The aim is to find which of 8 crystals that contain gallium has a maximum zone-centre phonon frequency without LO shift of 658.15 cm⁻¹, to within 20.00 cm⁻¹. The maximum zone-centre phonon frequency without LO shift is calculated for one candidate at a time with PET-OMAD-S+D3(BJ) in UPET. The candidates and their bulk modulus, taken from earlier calculations, are shown below.

| candidate | structure | bulk modulus (GPa) |
|---|---|---|
| ScAl2GaN4 | R-3m | 236.8 |
| Sc2Al3GaN6 | Amm2 | 235.3 |
| ScAl2GaN4 | R3m | 236.5 |
| Ga5As3P2 | Imm2 | 74.6 |
| Ga4InN5 | I-4m2 | 176.0 |
| Ga3SbAsP | Imm2 | 67.8 |
| GaAlP2 | R3m | 85.8 |
| Al5GaSb2P4 | Cm | 72.9 |

Earlier results for crystals that contain gallium show that those with a higher bulk modulus mostly have a higher maximum zone-centre phonon frequency without LO shift, which guides the choice of candidate.

First, Ga3SbAsP is calculated: 337.84 cm⁻¹. As the result is too low, the search moves to a higher bulk modulus, choosing Sc2Al3GaN6 (235.3 GPa). This gives 707.27 cm⁻¹. This is too high, so a crystal with a lower bulk modulus is tried next: Ga4InN5, whose bulk modulus is 176.0 GPa. It gives 684.99 cm⁻¹. The last two results, joined by a straight line, reach the target at a bulk modulus of approximately 104.6 GPa. The next candidate is therefore GaAlP2 (85.8 GPa), giving 447.47 cm⁻¹. The search ended without a match. Going by the results so far and the rule that guided the search, the wanted crystal should have a bulk modulus between 85.8 GPa and 176.0 GPa, but none of the untried candidates falls within that range. The closest result was that of Ga4InN5, at 684.99 cm⁻¹.